We determine the biaxial strain in the plane normal to [001] at which HfSi (Pnma) has a volume per atom of 16.39 Å³. The tolerance is 0.07 Å³. Calculations use PBE as implemented in the unnamed code. Calculations are available only at -2.92, -2.01, 0 and +2.27 %.

We start at -2.01 %. This gives 16.66 Å³. The current result is too high. It is known that stretching a crystal usually gives it more volume. This points to -2.92 %, which yields 16.44 Å³. The search is complete after two runs, as this result lies within the tolerance.